The search described below seeks the shear strain between [110] and [001] at which BAs (zinc blende) has a band gap of 0.986 eV, within 0.010 eV, with every run done with PBEsol in VASP. Runs are available at 0, +1.12, +2.25 and +3.38 % and at no other settings, which means the setting in question can only be one of these.

The initial run is made at +3.38 % and gives 0.881 eV. With the first run placed at an extreme setting and its result too low, the remaining choices all lay on one side of it. The search therefore continued with +2.25 %, and the result there was 0.959 eV. Continuing in the same direction, the next run at +1.12 % gives 1.024 eV. The settings +1.12 % and +2.25 % sit next to each other and their results enclose 0.986 eV, but both fall outside the tolerance. Of the two, +2.25 % comes closest, at 0.959 eV. A straight line drawn between the results meets the target at roughly +1.8 %.

Each run mentioned above appears in the table that follows, listed in the sequence in which it was made.

| strain (%) | band gap (eV) |
|---|---|
| 3.38 | 0.881 |
| 2.25 | 0.959 |
| 1.12 | 1.024 |